Selection of a crystal with a given effective electron mass from crystals of four elements

This search determines which of 11 crystals of four elements reaches an effective electron mass of 0.571 mₑ within 0.020 mₑ. The effective electron mass is obtained with PBE+D3(BJ) in SIESTA, for one candidate per run.

Table: minimum direct gap of each candidate, taken from earlier calculations.

```json
[
  {"candidate": "Cs2InAgCl6", "structure": "Fm-3m", "minimum direct gap (eV)": 0.981},
  {"candidate": "Al2Ga2Sb3As", "structure": "Fmm2", "minimum direct gap (eV)": 0.579},
  {"candidate": "Mg2GeH2O5", "structure": "Imm2", "minimum direct gap (eV)": 3.643},
  {"candidate": "Al2Ga2As3P", "structure": "Cm", "minimum direct gap (eV)": 1.099},
  {"candidate": "CaSnBi2O6", "structure": "R-3", "minimum direct gap (eV)": 2.402},
  {"candidate": "KAgGeF6", "structure": "F-43m", "minimum direct gap (eV)": 2.131},
  {"candidate": "Ga7SbAs2P4", "structure": "Cm", "minimum direct gap (eV)": 0.724},
  {"candidate": "KAgSiF6", "structure": "F-43m", "minimum direct gap (eV)": 3.381},
  {"candidate": "LaBiI2O2", "structure": "P4mm", "minimum direct gap (eV)": 1.837},
  {"candidate": "Ba2NaLiBi2", "structure": "P-62m", "minimum direct gap (eV)": 0.525},
  {"candidate": "NaAgGeS3", "structure": "P2_1", "minimum direct gap (eV)": 1.428}
]
```

Earlier results for crystals of four elements show that those with a larger minimum direct gap mostly have a larger effective electron mass. This guides the choice of candidates.

Candidate 1: Ba2NaLiBi2. Calculated effective electron mass: 0.093 mₑ. To raise the result, KAgSiF6 is chosen, whose minimum direct gap is larger (3.381 eV). Its value is 0.584 mₑ. The search is complete: the crystal sought has been identified after two runs.